# Matching a target volume per atom within crystals that contain indium

Question: which of 14 crystals that contain indium reaches a volume per atom of 33.7 Å³, within 0.8 Å³? I compute candidates one by one using optB86b-vdW in VASP.

The mean atomic mass is already known for each candidate, as listed below.

```
candidate                   mean atomic mass (u)
In2Ni3Sn (P-6m2)                              87
InTl3S4 (I422)                               107
LiIn2Pt (Heusler)                            108
InBPN (P-6m2)                                 43
GaInTe2 (I4/mcm)                             110
InSe (C2/m)                                   97
Li2InRhO4 (P-3m1)                             37
CsInCl3 (cubic perovskite)                    71
In4Sb3As (Amm2)                              112
GaInTe2 (P-6m2)                              110
GaInBi2 (P-4m2)                              151
In2TeSe (R3m)                                109
InCu2 (P6_3/mmc)                              81
InAs (wurtzite)                               95
```

For crystals that contain indium, earlier results show mean atomic mass and volume per atom mostly rising together: a higher mean atomic mass usually means a larger volume per atom. I pick candidates accordingly.

I start with In2TeSe, which gives 32.7 Å³. Too low. I pick In4Sb3As, with a higher mean atomic mass of 112 u, and get 33.9 Å³. It matches the target of 33.7 Å³, and I stop after two runs.